Finding the strain along [11-20] under uniaxial stress that gives TiS (NiAs type) a target maximum zone-centre phonon frequency without LO shift

We search for the strain along [11-20] under uniaxial stress that brings the maximum zone-centre phonon frequency without LO shift of TiS (NiAs type) to 395.9 cm⁻¹ ± 0.8 cm⁻¹. All runs use SevenNet-0 in SevenNet 0.13.0. Only the settings -1.5, 0, +1.5 and +3 % can be used.

We start at +1.5 %. The result is 385.5 cm⁻¹. Too low. A second run at +3 % is needed to see the trend. It gives 379.4 cm⁻¹.

A straight line through the last two runs reaches the target at about -1.1 %. The nearest available setting is -1.5 %. It gives 396.1 cm⁻¹. This is within the tolerance, so the search ends.